**Tuning the volume per atom of HfTi3P3C (R3m) by strain along [0001] under uniaxial stress**

At what strain along [0001] under uniaxial stress is the volume per atom of HfTi3P3C (R3m) equal to 14.497 Å³, within 0.010 Å³? PBE calculations in VASP give the answer. The search is limited to -4.5, -3, -1.5 and 0 %, as runs at other settings are not possible.

The search starts at 0 %, with a result of 14.718 Å³. -3 % comes next, because stretching a crystal usually gives it more volume and the value so far is too high. It gives 14.566 Å³. A straight line through the last two runs reaches the target at about -4.4 %. The nearest available setting is -4.5 %, which gives 14.493 Å³. This meets the target of 14.497 Å³ within the tolerance, and the search ends after three runs.